Setting the lattice parameter b of GeSnSe4 (single layer) through the share of Se replaced by S

The question is at which share of Se replaced by S the lattice parameter b of GeSnSe4 (single layer) reaches 6.1158 Å, within 0.0100 Å. I answer it with PBEsol calculations in VASP. Keep in mind that the setup allows 0, 25, 62.5, 87.5 and 100 % and nothing else.

The first result, at 62.5 %, is 6.2167 Å. That is too high, and one run does not tell me which way to go, so I make a second run at 100 %. It gives 6.1136 Å. That is within the tolerance, and the search stops here. Interpolating between the results, I estimate exactly 6.1158 Å at about 99.2 %.